Target: a volume per atom of 13.055 Å³ for Sr3HfTi2O9 (P4/mmm), within 0.020 Å³. Setting: biaxial strain in the (100) plane. Method: SevenNet-0 in SevenNet. Calculations are available only at -1, -0.5, 0, +0.5 and +1 %.

Run one uses 0 % and gives 12.958 Å³.

The current result is too low. It is known that stretching a crystal usually gives it more volume. The search therefore moves to +0.5 %, which gives 13.050 Å³.

The target is reached within the tolerance. In total, two runs were made.